Here we search for the strain along [100] under uniaxial stress at which the uniaxial stress of ScAlIn2N4 (Cm) equals 2.68 GPa to within 0.30 GPa, using r2SCAN+rVV10 in VASP 6.6.1. The workflow supports runs at -2, -1, +1 and +2 % and at no other settings.

To begin with, we calculate at +2 % and get 3.46 GPa. The value so far is too high. Since more stretching needs more tensile stress, the next setting to try is +1 %, which gave 1.75 GPa. Between +1 % and +2 % the result crosses the target of 2.68 GPa, but there is no setting between them to try, and neither result is within the tolerance. The best we have is +2 %, at 3.46 GPa. A linear estimate puts the crossing near +1.5 %.